Calculations with PBEsol in VASP are used to find the biaxial strain in the (0001) plane at which the mean nearest-neighbour distance of NaNbSe2 (P6_3/mmc) comes to 2.7006 Å, to within 0.0020 Å. Calculations are available only at -2.4, -1.2, 0, +1.2 and +2.4 %.

A first calculation at 0 % yields 2.6827 Å.

So far the result is too low. It is known that stretching a crystal usually moves its atoms apart. The search therefore moves to +2.4 %, and the result there is 2.7019 Å.

The result meets the target of 2.7006 Å within the tolerance, so the search stops after two runs.